Among 9 crystals that contain tin, which one has an effective hole mass of 0.748 mₑ (within 0.030 mₑ)? We compute candidates singly with r2SCAN+D3(BJ) in GPAW 26.7.0.

For each candidate, the table gives the band gap known from earlier calculations.

```json
[
  {"candidate": "SnF4 (I4/mmm)", "band gap (eV)": 4.327},
  {"candidate": "Pt2SnSe3S3 (P3m1)", "band gap (eV)": 0.698},
  {"candidate": "Sn3Se2S4 (C2/m)", "band gap (eV)": 1.208},
  {"candidate": "SnS2 (P6_3mc)", "band gap (eV)": 1.599},
  {"candidate": "ZnSn5O6 (Pm)", "band gap (eV)": 0.740},
  {"candidate": "HfSnS4 (P3m1)", "band gap (eV)": 1.488},
  {"candidate": "Sn3Se4S2 (P3m1)", "band gap (eV)": 0.960},
  {"candidate": "TiSn3Se4S4 (P-3m1)", "band gap (eV)": 0.505},
  {"candidate": "HfSn2S6 (P-3m1)", "band gap (eV)": 1.494}
]
```

Earlier results for crystals that contain tin show that those with a larger band gap mostly have a larger effective hole mass. We use this to guide the choice. First we compute TiSn3Se4S4 and find an effective hole mass of 0.589 mₑ. Since the value is too low, we choose ZnSn5O6, with a larger band gap of 0.740 eV, and obtain 0.765 mₑ. The result satisfies the target 0.748 mₑ, so the search ends here. It takes two runs.